### Screening crystals that contain selenium for elastic constant C12

Which of 10 crystals that contain selenium has an elastic constant C12 of 14.10 GPa, to within 2.00 GPa? The elastic constant C12 is obtained candidate by candidate from MACE-MPA-0 calculations in MACE 0.3.16. The mean nearest-neighbour distance of every candidate is known from earlier calculations and is given in the following table.

| candidate | mean nearest-neighbour distance (Å) |
|---|---|
| Ba3Te2Se (P-6m2) | 3.46 |
| La2MoSbSe2 (P-4m2) | 2.95 |
| Cs4SeS (R-3m) | 3.59 |
| Sn5Te2Se3 (R-3m) | 3.07 |
| EuZn2SeC (P3m1) | 2.31 |
| TaNbSe8 (P422) | 2.59 |
| Zn4Te2SeS (R3m) | 2.51 |
| CaZrSeO2 (P4/mmm) | 2.39 |
| Cd3SeS2 (P-3m1) | 2.78 |
| Ta3SnSe6 (P6_3/mcm) | 2.65 |

In earlier work on crystals that contain selenium, crystals with a larger mean nearest-neighbour distance were mostly found to have a lower elastic constant C12. The search uses this tendency to select candidates.

Calculated first, Ba3Te2Se has an elastic constant C12 of 19.19 GPa.

Since the result is too high, Cs4SeS is chosen next for its larger mean nearest-neighbour distance (3.59 Å). Its calculation yields 13.71 GPa.

The result matches the target of 14.10 GPa within the tolerance, so this is the crystal that was looked for.